**Biaxial strain in the (0001) plane as a means of setting the mean nearest-neighbour distance of La2AlFeO6 (R-3)**

This page records a search for the biaxial strain in the (0001) plane that brings the mean nearest-neighbour distance of La2AlFeO6 (R-3) to 2.0190 Å (tolerance 0.0020 Å), using PBE as implemented in the unnamed plane-wave code. The setting may take the values -1.5, -0.75, 0, +0.75 and +1.5 % and no others.

At -0.75 %, the initial calculation yields 2.0273 Å. So far the value is too high. It is known that stretching a crystal usually moves its atoms apart. The search therefore continues with -1.5 %, and the result is 2.0193 Å. As this lies within the tolerance around the target value, 2.0190 Å, the search stops here after two runs.